Finding the strain along [010] under uniaxial stress that sets the minimum direct gap of Si2PbC3 (Imm2)

For Si2PbC3 (Imm2), the strain along [010] under uniaxial stress is changed until the minimum direct gap is 2.01 eV, within 0.01 eV. All runs are done with PBE0@PBE in GPAW 26.7.0. Before these calculations, the structures had been relaxed with PBE. Only the values 0, +0.8, +1.6 and +2.4 % can be sampled in the calculations.

The starting point is 0 %. It gives 2.18 eV. Run one used the outermost setting, and the value came out too high. The remaining settings are all on one side. The search moved to +1.6 %. This run gave 2.00 eV. This meets the target of 2.01 eV within the tolerance. The search ends. By interpolation, the value would be exactly 2.01 eV at about +1.511 %.